Matching a wanted effective electron mass among crystals of space group R3m

This section looks for one among 10 crystals of space group R3m with an effective electron mass of 0.11 mₑ, within 0.02 mₑ. Candidates are calculated one at a time with rev-vdW-DF2 in VASP.

The following table collects known values. It lists the minimum direct gap of each candidate, as found in earlier calculations.

| candidate | minimum direct gap (eV) |
|---|---|
| HgPb3Te4 | 0.571 |
| AlInO3 | 2.375 |
| SrSnS3 | 0.573 |
| GeBi2Se4 | 0.351 |
| MgSn7O8 | 1.041 |
| YbGeBiCl | 0.751 |
| MgPbSe2 | 1.831 |
| TaPb3PO8 | 2.915 |
| GaInSeS | 0.481 |
| Pb3AsPO8 | 3.178 |

Earlier work on crystals of space group R3m gives a rule. A larger minimum direct gap mostly means a larger effective electron mass. The search follows this rule. The search starts with TaPb3PO8. It gives 0.66 mₑ. This is too high. So the next candidate should have a smaller minimum direct gap. It is HgPb3Te4, with a minimum direct gap of 0.571 eV. It gives 0.10 mₑ. This crystal is the one sought. The search took two runs.